# Finding the strain along [110] under uniaxial stress that gives SiC (zinc blende) a chosen isotopically pure lattice thermal conductivity at 300 K

For SiC (zinc blende), the isotopically pure lattice thermal conductivity at 300 K should reach 502.3 W/(m K), within 5.0 W/(m K). The strain along [110] under uniaxial stress needed is found with PBEsol in VASP. Calculations are available only at -2, -1, 0, +1 and +2 %.

The first run, at -1 %, gives 579.1 W/(m K). This is too high, and one run does not show which way to go, so a second run follows at 0 %. It gives 542.5 W/(m K). A straight line through the last two runs reaches the target at about +1.1 %. The nearest available setting, +1 %, gives 531.5 W/(m K). The step was in the right direction but too short. Going on to +2 % gives 503.9 W/(m K). The target is reached at +2 %, where the value is 503.9 W/(m K).

The following table gives every run in the sequence in which it was carried out.

```json
[
  {"strain (%)": -1, "lattice thermal conductivity at 300 K, single isotopes (W/(m K))": 579.1},
  {"strain (%)": 0, "lattice thermal conductivity at 300 K, single isotopes (W/(m K))": 542.5},
  {"strain (%)": 1, "lattice thermal conductivity at 300 K, single isotopes (W/(m K))": 531.5},
  {"strain (%)": 2, "lattice thermal conductivity at 300 K, single isotopes (W/(m K))": 503.9}
]
```